**Searching crystals of space group P4/mmm that contain silicon for a wanted density**

This search covers 12 crystals of space group P4/mmm that contain silicon. The target is a density of 2.784 g/cm³, within 0.200 g/cm³. We run PET-OMat-S in UPET 0.3.1 for one candidate at a time.

Each candidate has a known mean atomic mass. You find it in the following table.

```
candidate,mean atomic mass (u)
VNi2RuSi8,41
Al7Si,27
PdRuSi2,66
InAg6Si,99
Mn6SiSnC2,50
ZnRu2Si,74
MnNi2Si,50
Co2PtSi3,66
Ru2SiGe,76
FeNiSi4,38
Mn6SiGe,54
Fe2Ni2Ir5Si,122
```

Among crystals of space group P4/mmm that contain silicon, the density is mostly higher where the mean atomic mass is higher. This is known from earlier results. We choose candidates with it in mind. The search begins with VNi2RuSi8, which gives 4.828 g/cm³. This is too high. So we pick a crystal with a lower mean atomic mass: Al7Si, with 27 u. It gives 2.788 g/cm³. So this crystal is the one we wanted. We stop.